# A target longitudinal speed of sound among crystals that contain nickel

This search asks which of 12 crystals that contain nickel has a longitudinal speed of sound of 5.606 km/s, within 0.070 km/s. We calculate the longitudinal speed of sound with SevenNet-l3i5 in SevenNet, one candidate at a time.

Below, we list the mean atomic mass that is already known for each candidate.

\begin{tabular}{lr}
\hline
candidate & mean atomic mass (u) \\
\hline
Ni2CuGe2 (Pmma) & 65 \\
MnFeNiPt (Pmmm) & 91 \\
ZnNiSn2 (P-3m1) & 90 \\
FeCo2Ni (P-6m2) & 58 \\
MnCoNi6 (Pmm2) & 58 \\
Co4NiCu2Pt (P2/m) & 77 \\
Co3Ni4Cu (P2/m) & 59 \\
Ni2IrSi6 (I4/mmm) & 53 \\
Co3Ni7PdPt (Pmmm) & 74 \\
NiRuSiGe (Pmn2\_1) & 65 \\
HfNiO3 (R3c) & 57 \\
CoNiPt6 (P4/mmm) & 161 \\
\hline
\end{tabular}

Earlier results for crystals that contain nickel show that those with a higher mean atomic mass mostly have a lower longitudinal speed of sound. This guides the choice among the candidates. We start with CoNiPt6, whose longitudinal speed of sound comes out as 4.335 km/s. That is too low, so the next candidate has a lower mean atomic mass: MnFeNiPt, at 91 u. It gives 4.390 km/s. The result falls short of the target. We pick MnCoNi6, with a lower mean atomic mass of 58 u, and obtain 5.677 km/s. A straight line through the last two results puts the target at a mean atomic mass of about 60 u. Among the remaining candidates, Co3Ni4Cu comes nearest (59 u), and it gives 6.025 km/s. The result for Co3Ni4Cu moves away from the target, against the rule of thumb, so the mean atomic mass is not all that counts. To bring the value down, the next candidate is Co3Ni7PdPt, with a higher mean atomic mass of 74 u. It gives 5.602 km/s. This is the crystal the search looks for, so the search stops.